At which thickness of a hydrogen-capped film with (110) faces does the ionisation energy of SiGe (zinc blende) reach 4.81 eV, within 0.02 eV? We answer this with PBE calculations in CP2K 2026.2. In this exercise, calculations are limited to 5.9, 9.8, 13.8 and 17.7 Å.

The first run, at 9.8 Å, gives 4.59 eV. This value is below the target. With only one point, the direction is not yet clear, so we try 13.8 Å next and get 4.52 eV.

The result moved away from the target, so we switch sides and calculate at 5.9 Å. It gives 4.80 eV. That is close enough to the target of 4.81 eV, and we stop after three runs.

The table below lists all the runs described above, in the order in which they were made.

| thickness (Å) | ionisation energy (eV) |
|---|---|
| 9.8 | 4.59 |
| 13.8 | 4.52 |
| 5.9 | 4.80 |